The task is to find the pressure at which AlGa2InSb2As2 (Cm) has a lattice parameter c of 7.38 Å, within 0.01 Å. I use PBE calculations in CP2K 2026.2 for it. I can run the calculations at 0, 0.5, 1 and 2 GPa and at no other settings.

The first run, at 0 GPa, gives 7.48 Å.

So far the value comes out too high. I choose 1 GPa next because pressure usually shortens the lattice parameters, and it gives 7.43 Å.

A straight line through the last two runs reaches the target at about 2.00 GPa. The nearest setting available is 2 GPa, and it gives 7.38 Å.

That is within the tolerance, and the search stops here.